At which biaxial strain in the (001) plane does Zn3SiO5 (P4/nmm) reach a minimum direct gap of 3.60 eV, within 0.01 eV? This is answered with mBJ calculations in VASP 6.6.1. All crystal structures had previously been relaxed using PBE. Only the settings -1, -0.5, 0, +0.5 and +1 % are available for calculation.

The first run, at 0 %, gives 3.64 eV. This is above the target. Since one run gives no direction, a second is made at +1 %. The result is 3.60 eV. This result matches the target of 3.60 eV within the tolerance. The search ends here, after two runs.